The question is at what biaxial strain in the (0001) plane the minimum direct gap of ZnBeO2 (P3m1) reaches 2.71 eV, to within 0.01 eV. It is answered by calculations with r2SCAN in Quantum ESPRESSO 7.5. These runs used structures relaxed previously with PBE. Worth bearing in mind that runs are limited to -1.5, -0.75, 0, +0.75 and +1.5 %.

We begin at 0 %, which gives 2.68 eV.

As the value is too low and a single run gives no direction, the next run is at -0.75 %. It comes out at 2.64 eV.

Drawing a straight line through the last two points puts the target near +0.56 %. We run the nearest available setting, +0.75 %, and get 2.71 eV.

This meets the target of 2.71 eV to within the tolerance, and the search ends.

The runs above are tabulated here in the sequence they were done.

| strain (%) | minimum direct gap (eV) |
|---|---|
| 0 | 2.68 |
| -0.75 | 2.64 |
| 0.75 | 2.71 |